At what biaxial strain in the (0001) plane does NiAs2O6 (P-31m) reach a volume per atom of 10.401 Å³, within 0.020 Å³? To find out, I run calculations with MACE-MPA-0 in MACE 0.3.16. Runs are possible only at the following settings: -1, 0, +1 and +2 %.

I start at 0 %, which gives 10.266 Å³. The value so far is too low. Since stretching a crystal usually gives it more volume, the next run moves to +2 %, which gives 10.551 Å³. Linearly, the last two runs point to about +0.9 %. The run at +1 %, as close as the settings allow, gives 10.408 Å³. The target of 10.401 Å³ is now met within the tolerance, so the search ends after three runs.